We look for the pressure at which Ti2Al12WMo (I4/mmm) has a lattice parameter c of 16.443 Å, within 0.020 Å. All runs use PBEsol in VASP 6.6.1. At present, runs can be done only at 0, 3, 6 and 9 GPa.

The first run, at 6 GPa, gives 16.562 Å. It is known that pressure usually shortens the lattice parameters. With the value too high, the next setting is 9 GPa, and it gives 16.456 Å. This is close enough to the target, and the search ends after two runs.